This memo reports a search for the biaxial strain in the (0001) plane at which ZnS (P6_3mc) has a maximum zone-centre phonon frequency without LO shift of 318.92 cm⁻¹, to within 0.60 cm⁻¹. All runs use PBE in Quantum ESPRESSO 7.5. Runs are available only at -1.6, -0.8, 0, +0.8 and +1.6 %.

First, at −0.8 %: 327.37 cm⁻¹. Too high. With only one point the direction is unclear, so 0 % was tried next, giving 324.11 cm⁻¹. From the last two points, a linear estimate places the target at about +1.27 %. The run at +1.6 %, the closest setting, returns 319.02 cm⁻¹. Since this is within tolerance, the search ends after three runs.

Each run discussed so far appears in the following table, listed in the order it was made.

\begin{tabular}{lr}
\hline
strain (\%) & max. phonon at Γ, no LO shift (cm⁻¹) \\
\hline
-0.8 & 327.37 \\
0 & 324.11 \\
1.6 & 319.02 \\
\hline
\end{tabular}